Among 9 crystals of four elements, we search for one with a transverse speed of sound of 2.98 km/s within 0.09 km/s. Candidates are computed one by one using revPBE+D3(BJ) in CP2K.

Previously calculated values of the volume per atom for all candidates are collected in the table that follows.

| candidate | structure | volume per atom (Å³) |
|---|---|---|
| Cd3Hg2SeS4 | R3m | 25.957 |
| Si3Ge2PbC2 | P3m1 | 17.249 |
| Cd2HgSe2S | I-4m2 | 27.478 |
| SrHgPBr | Pmm2 | 28.455 |
| Zn2Hg2SeS3 | P3m1 | 22.978 |
| Zn2Cd3SeS4 | R3m | 23.171 |
| Si3Ge2SnC2 | P3m1 | 16.660 |
| Mg2GeSnO6 | R3 | 10.745 |
| Cd2HgTe2Se | I-4m2 | 32.372 |

For crystals of four elements, earlier results show that a larger volume per atom mostly goes with a lower transverse speed of sound. This trend guides the choice of the next candidate. The first candidate, Si3Ge2SnC2, gives a transverse speed of sound of 3.56 km/s. A larger volume per atom is needed, and Zn2Hg2SeS3 (22.978 Å³) is calculated next, returning 1.67 km/s. A straight line through the last two results puts the target at a volume per atom of about 18.599 Å³. Closest among those left is Si3Ge2PbC2 (17.249 Å³), which gives 2.99 km/s. This crystal is the one sought, and the search ends after three runs.